# A crystal with a chosen band gap among crystals that contain zinc

Among 12 crystals that contain zinc, we look for one with a band gap of 1.1 eV, within 0.1 eV. Each candidate is calculated in turn with PBEsol in FLEUR. All structures were taken after a relaxation with HSE06. Each candidate's mean atomic mass is already available, as listed here.

```
candidate              mean atomic mass (u)
ZnS (P6_3mc)                          48.72
ZnAlGaSiAs4 (I-4)                     61.23
Zn2GaPN4 (I-4)                        35.94
ZnGeO3 (R-3)                          37.20
ZnSiSbAs (I2_12_12_1)                 72.54
ZnCdPbSe3 (P3m1)                     103.65
ZnS (rock salt)                       48.72
HfZn2SiO6 (R3)                        43.33
ZnS (zinc blende)                     48.72
BaSrZn2O4 (Amm2)                      52.46
Zn2SeS (P-4m2)                        60.45
BaZnO2 (Cmcm)                         58.68
```

Within crystals that contain zinc, earlier results link a higher mean atomic mass to a smaller band gap in most cases. This points the search to the next candidate.

First comes Zn2GaPN4, whose band gap is 2.4 eV.

This is too high, so a crystal with a higher mean atomic mass is next: Zn2SeS, with 60.45 u. It gives 1.4 eV.

Based on a straight line through the last two values, the target lies at a mean atomic mass of approximately 67.80 u. The closest candidate not yet calculated is ZnSiSbAs, at 72.54 u, and its result is 0.3 eV.

A straight line through the last two results puts the target at a mean atomic mass of about 63.75 u. Of the remaining candidates, ZnAlGaSiAs4 comes nearest, with 61.23 u, and it gives 1.1 eV.

This result lies within the tolerance, which identifies the crystal being searched for.